Which of 10 crystals that contain gallium has a maximum zone-centre phonon frequency without LO shift of 457 cm⁻¹, within 20 cm⁻¹? We calculate the maximum zone-centre phonon frequency without LO shift for one candidate at a time with PBEsol in VASP.

Below, each candidate appears with its known mean atomic mass.

```
candidate   structure  mean atomic mass (u)
Ti2GaC           R-3m                    44
GaIn5SbP5        Pmm2                    77
Ga4Sb2AsP          Pm                    79
Al2Ga3InN6       P31m                    38
GaNi2Ru       Heusler                    72
ScGaCdC2        P-4m2                    50
Ga3InAs4        P-4m2                    78
GaIn2       CdI2 type                   100
GaAg          WC type                    89
GaIn3P4          Amm2                    67
```

The choice follows a trend in earlier results for crystals that contain gallium: where the mean atomic mass is higher, the maximum zone-centre phonon frequency without LO shift is mostly lower.

First, we calculate Ga3InAs4 and obtain 262 cm⁻¹.

Too low, so we turn to GaIn3P4, whose mean atomic mass of 67 u is lower. It gives 339 cm⁻¹.

Joining the last two results by a straight line gives a mean atomic mass of roughly 50 u. We take ScGaCdC2 (50 u), the nearest candidate left, and obtain 465 cm⁻¹.

After three runs, ScGaCdC2 reaches 465 cm⁻¹ and so meets the target of 457 cm⁻¹.